## Tuning the density of Zn5Te4S (R3m) by biaxial strain in the (0001) plane

The task is to find the biaxial strain in the (0001) plane at which Zn5Te4S (R3m) has a density of 5.46 g/cm³, to within 0.02 g/cm³. The calculations use PBEsol in VASP. Only the settings -1.2, 0, +1.2 and +2.4 % are available for runs.

Starting at 0 % gives 5.52 g/cm³. The value so far is too high. Since stretching a crystal usually lowers its density, the next run uses +2.4 %. It gives 5.34 g/cm³. The linear estimate from the last two runs is about +0.8 %. We use the closest setting, +1.2 %, and get 5.43 g/cm³. The search ends without a setting inside the tolerance. The results for 0 % and +1.2 %, which are neighbours, enclose the target of 5.46 g/cm³. Of these, +1.2 % comes closest with 5.43 g/cm³. Drawing a straight line between them gives about +0.8 % for the target.